Picking one of the crystals of space group C2 to match a band gap

The aim is to find, among 16 crystals of space group C2, one with a band gap of 3.49 eV (tolerance 0.10 eV). Each candidate is calculated in turn with r2SCAN in GPAW. The table lists the candidates and their mean atomic mass, which is known in advance.

```
candidate	mean atomic mass (u)
Nb3AsP2	69
Ge3SnO7	41
Cd2Sn2AsP3	79
TaNb3N4	64
Si3Ge2SnN8	33
Li2Ga2TeS3	47
Ta2Nb2AsP3	89
CdHg5Te2Se2S2	133
ZrTiSi2Ge2	57
HfSnSe2S2	87
Sn2TeS3	77
AlGa3Cd2S8	51
AlIn3As2N2	69
CdSi2SnO7	36
TiNbSi2Ge2	57
In2CuAgTe2Se2	102
```

The choice is guided by earlier results for crystals of space group C2, where a higher mean atomic mass mostly came with a smaller band gap. The calculated band gap of In2CuAgTe2Se2, the first candidate, is 0.23 eV. That is below target. Next is CdSi2SnO7, with a lower mean atomic mass of 36 u. Result: 3.55 eV. The answer is CdSi2SnO7, with 3.55 eV against a target of 3.49 eV, after two runs.